Which of the crystals that contain tellurium has the density we want?

Which of 10 crystals that contain tellurium has a density of 4.83 g/cm³, within 0.10 g/cm³? Calculations with LDA in SIESTA 5.4.2, one candidate at a time, can find out.

Already on hand for all candidates is the mean atomic mass, given below.

```json
[
  {"candidate": "Mg6HgTe7", "structure": "R3m", "mean atomic mass (u)": 88.54},
  {"candidate": "Al2Ga5InTe8", "structure": "P3m1", "mean atomic mass (u)": 96.14},
  {"candidate": "Pd3TeSe5", "structure": "P3m1", "mean atomic mass (u)": 93.52},
  {"candidate": "Mg2PbTe2Se", "structure": "Imm2", "mean atomic mass (u)": 98.33},
  {"candidate": "TaMo3Te3Se5", "structure": "Pm", "mean atomic mass (u)": 103.87},
  {"candidate": "LiTeH", "structure": "Pmc2_1", "mean atomic mass (u)": 45.18},
  {"candidate": "PbTe", "structure": "Cmcm", "mean atomic mass (u)": 167.40},
  {"candidate": "LiIn3P2Te2", "structure": "P-4m2", "mean atomic mass (u)": 83.57},
  {"candidate": "MgCdTeSe", "structure": "Pmm2", "mean atomic mass (u)": 85.82},
  {"candidate": "CdSnTeSe", "structure": "R3m", "mean atomic mass (u)": 109.42}
]
```

Previous results offer a hint for crystals that contain tellurium: where the mean atomic mass is higher, the density is mostly higher too.

1. First up is Al2Ga5InTe8, with a result of 5.40 g/cm³.
2. Above the target, then. Next in line is MgCdTeSe, chosen for its lower mean atomic mass of 85.82 u, and it gives 4.76 g/cm³.

This crystal fits, and the search ends here.